Runs with PBEsol in Quantum ESPRESSO were used to locate the share of K replaced by Rb at which the band gap of KBr (rock salt) equals 4.233 eV to within 0.002 eV. Runs are restricted to the following settings: 0, 25, 50, 75 and 100 %.

The first run, at 100 %, gives 4.226 eV.

The first result, taken at the outermost setting, was under the target. The search can only move one way from there, so 50 % followed, giving 4.250 eV.

Drawing a straight line through the last two results gives roughly 85 %. The next run is at 75 %, the nearest available setting, and gives 4.232 eV.

The value is acceptably close to 4.233 eV, so no further runs are needed.

The table below lists every run from the steps above in chronological order.

| share replaced (%) | band gap (eV) |
|---|---|
| 100 | 4.226 |
| 50 | 4.250 |
| 75 | 4.232 |